I looked among 9 crystals that contain aluminium for a formation energy of −3.604 eV/atom, within 0.040 eV/atom. The formation energy was calculated for one candidate after another, with PBEsol in VASP 6.6.1. Earlier calculations give the volume per atom of all candidates, as listed below.

| candidate | structure | volume per atom (Å³) |
|---|---|---|
| LiAlSe2 | I-42d | 22.934 |
| Al2In4P3N3 | Cm | 18.017 |
| Al4RuOs | C2/m | 13.730 |
| AlGa2InSb4 | P222 | 23.947 |
| Zn2AlCuTe4 | I-42m | 27.439 |
| Al2GaN3 | Cm | 10.765 |
| CaLiAlF6 | P-31c | 11.604 |
| TiAl | Pmma | 15.757 |
| TiAlCoCu | Pmmm | 12.657 |

I relied on a trend seen in earlier results for crystals that contain aluminium: where the volume per atom is larger, the formation energy is mostly higher as well.

I started with TiAl, which gives −0.372 eV/atom. Since the result is too high, the next candidate has a smaller volume per atom. I chose CaLiAlF6 (11.604 Å³), which gives −3.607 eV/atom. This is the crystal sought, with a value that matches −3.604 eV/atom within the tolerance.